### Ru (hcp): choosing the shear strain ε_xz to reach a given shortest interatomic distance

At what shear strain ε_xz does the shortest interatomic distance of Ru (hcp) come to 2.613 Å, within 0.002 Å? Calculations with PBEsol in the unnamed plane-wave code provide the answer. I could run the calculations only at the following settings: 0, +0.29, +0.57, +0.86, +1.14, +1.43, +1.71 and +2 %.

A first run at 0 % resulted in 2.632 Å. At the extreme setting used first, the result came out too high. This left settings on one side only, and the following run, at +1.14 %, gave 2.608 Å. The last two runs, joined by a straight line, point to about +0.90 %. I therefore calculated at +0.86 % and obtained 2.614 Å. The result meets the target of 2.613 Å within the tolerance, which ended the search after three runs.